### Setting the minimum direct gap of Ba3P4 (Fdd2) through the thickness of a film with (010) faces

The question is at which thickness of a film with (010) faces the minimum direct gap of Ba3P4 (Fdd2) reaches 1.214 eV, within 0.040 eV. It is answered by calculations with HSE06@PBE in GPAW. Structural relaxation preceded the calculations and was carried out with r2SCAN. At settings other than 4.6, 9.2, 13.8 and 18.3 Å, no runs could be done.

A first run is made at 18.3 Å. It gives 1.024 eV. The first run was made at one end of the available range of settings, and its value was too low. Only settings on one side therefore remain, and the next run, at 13.8 Å, gives 1.042 eV. Since the result moved toward the target without reaching it, the next run is made further on, at 9.2 Å. It yields 1.219 eV. This result is close enough to the target of 1.214 eV, so the search stops here, after three runs in total.